In this part I wanted to find out at which biaxial strain in the (110) plane the in-plane stress of Co3Cu (I4/mmm) reaches 2.407 GPa, within 0.500 GPa. To answer this I ran calculations with PET-OMat-S in UPET 0.3.1. The settings available to me were -1.6, -0.8, +0.8 and +1.6 %, and no others.

At -0.8 %, where I began, the value came out as -2.694 GPa.

The value so far was too low. Since more stretching needs more tensile stress, I moved to +0.8 %, which gave 2.623 GPa. That is close enough to the target of 2.407 GPa, and the search ended after two runs.